# How a crystal with a target volume per atom is picked out from crystals of space group I4/mmm that contain platinum

The question is which of 10 crystals of space group I4/mmm that contain platinum has a volume per atom of 14.0 Å³, within 0.1 Å³. It is answered by calculating the volume per atom of the candidates one by one, with PBE in CP2K 2026.2.

Each candidate has a known mean atomic mass, and these values are listed in the following table.

| candidate | mean atomic mass (u) |
|---|---|
| Al4Pt | 60.60 |
| HfCo2Pt2 | 137.30 |
| Al2Pt | 83.01 |
| LuPt2Si2 | 124.26 |
| Pt2Ge | 154.26 |
| Fe2PdPt | 103.30 |
| CoPt2Si6 | 68.62 |
| YAgPt2O4 | 81.37 |
| Fe2NiPt | 91.37 |
| LaPt2Si2 | 117.05 |

Among crystals of space group I4/mmm that contain platinum, a higher mean atomic mass has mostly been found together with a larger volume per atom in earlier results. The search is guided by this rule.

1. The first candidate is Pt2Ge, for which a volume per atom of 17.2 Å³ is obtained.
2. This result is too high, so a crystal with a lower mean atomic mass is chosen next: Fe2PdPt, whose mean atomic mass is 103.30 u. It gives 14.1 Å³.

The crystal that was sought has thus been found.